## Control of effective electron mass in WSe2 (P6_3/mmc) by biaxial strain in the (0001) plane

We determine the biaxial strain in the (0001) plane at which the effective electron mass of WSe2 (P6_3/mmc) reaches 0.59 mₑ to within 0.01 mₑ, using GFN1-xTB calculations in tblite. The search is restricted to the discrete settings -1, -0.5, 0, +0.5 and +1 %.

The first calculation, at 0 %, gives 0.56 mₑ. The value so far is below the target. To establish the direction of change, a second run is made at +0.5 %, returning 0.60 mₑ. The search is complete: +0.5 % gives 0.60 mₑ, meeting the target after two runs.